The 12 crystals that contain arsenic are searched for a minimum direct gap of 0.43 eV, within 0.06 eV, by calculating one candidate at a time with LDA in GPAW. The crystal structures were relaxed beforehand with r2SCAN.

The candidates, with their known mean atomic mass:

| candidate | mean atomic mass (u) |
|---|---|
| CsCdAs3O6 (R3) | 51 |
| AlGa2Sb2As (C222_1) | 81 |
| SrCa2As2 (P-3m1) | 64 |
| AlGaInAs3 (Imm2) | 73 |
| AlIn2As2P (I-4m2) | 73 |
| CsHgAs3O6 (R3) | 59 |
| MgSiAsP (I2_12_12_1) | 40 |
| Ga6AsP5 (C222) | 54 |
| AlGa4As5 (R3m) | 68 |
| AlGa2As3 (Imm2) | 65 |
| BaMg2As2 (P-3m1) | 67 |
| Al6AsP5 (C222) | 33 |

Earlier results for crystals that contain arsenic show that a higher mean atomic mass mostly goes with a smaller minimum direct gap. This guides the choice among the candidates. First candidate: AlGaInAs3, giving 0.31 eV. Too low. Next is AlGa4As5, whose mean atomic mass is lower at 68 u, giving 0.48 eV. The value falls inside the tolerance, so the search stops with this crystal.